We ask at which pressure the volume per atom of Al2GaInSb4 (Pmm2) reaches 29.8 Å³, within 0.1 Å³. We answer this with PBEsol calculations in VASP. Calculations are available only at 0, 1, 2, 3 and 4 GPa.

The initial setting is 0 GPa. It yields 30.3 Å³. The current result is too high. It is known that pressure lowers the volume per atom. This points to 1 GPa, which yields 29.8 Å³. With this result inside the tolerance, the search stops.